One candidate at a time, PBE calculations in VASP 6.6.1 give the net spin moment per atom of 11 films that contain zinc, until one reaches 3.9 μB within 0.1 μB.

The table lists the mean nearest-neighbour distance of every candidate, taken from earlier calculations.

```json
[
  {"candidate": "GdZn(110)", "crystal structure": "CsCl type", "film": "5.1 Å", "mean nearest-neighbour distance (Å)": 3.02},
  {"candidate": "Mn2ZnNi(110)", "crystal structure": "P4/mmm", "film": "4.1 Å", "mean nearest-neighbour distance (Å)": 2.47},
  {"candidate": "Mn3Zn3Te4S2(10-10)", "crystal structure": "–", "film": "11 Å, S at the surface", "mean nearest-neighbour distance (Å)": 2.56},
  {"candidate": "Zn2NiO3(110)", "crystal structure": "–", "film": "10 Å, Ni at the surface", "mean nearest-neighbour distance (Å)": 1.93},
  {"candidate": "ZnFeCo2(110)", "crystal structure": "P4/mmm", "film": "8.1 Å", "mean nearest-neighbour distance (Å)": 2.41},
  {"candidate": "MnZn2Ni3(110)", "crystal structure": "–", "film": "12 Å, Mn at the surface", "mean nearest-neighbour distance (Å)": 2.50},
  {"candidate": "MnZnTeO(11-20)", "crystal structure": "P3m1", "film": "3.9 Å", "mean nearest-neighbour distance (Å)": 2.10},
  {"candidate": "Zn3CuO4(10-10)", "crystal structure": "–", "film": "11 Å, Cu at the surface", "mean nearest-neighbour distance (Å)": 1.94},
  {"candidate": "Zn2CrTe3(010)", "crystal structure": "Imm2", "film": "19.8 Å", "mean nearest-neighbour distance (Å)": 2.66},
  {"candidate": "ZnFeNiSn(110)", "crystal structure": "P4mm", "film": "8.6 Å", "mean nearest-neighbour distance (Å)": 2.53},
  {"candidate": "Zn2CuO3(110)", "crystal structure": "–", "film": "10 Å, Cu at the surface", "mean nearest-neighbour distance (Å)": 1.93}
]
```

For films that contain zinc, previous calculations show a trend: the mean nearest-neighbour distance and the net spin moment per atom mostly rise together. A larger mean nearest-neighbour distance therefore suggests a larger net spin moment per atom. First comes MnZnTeO(11-20), whose net spin moment per atom is 1.2 μB. This is too low, so a crystal with a larger mean nearest-neighbour distance is next: GdZn(110), with 3.02 Å. It gives 3.9 μB. Its value matches the target of 3.9 μB within the tolerance, so this is the crystal the search looked for.